Adjusting the biaxial strain in the (10-10) plane to obtain a chosen mean nearest-neighbour distance for Mg2TiGeO6 (R3)

This study searches for the biaxial strain in the (10-10) plane that brings the mean nearest-neighbour distance of Mg2TiGeO6 (R3) to 1.9038 Å, to within 0.0010 Å, using PBE calculations in VASP 6.6.1. Only the settings -2.4, -1.6, -0.8 and 0 % were available for the runs.

The search begins at -2.4 %, with a result of 1.8973 Å. At this point the result is too low. It is known that stretching a crystal usually moves its atoms apart. This points the search toward -0.8 %, where the value is 1.9106 Å. From the last two runs, a linear estimate puts the target at about -1.62 %. The closest setting available is -1.6 %, and there the result is 1.9038 Å. This is within the tolerance of the target, so the search ends here.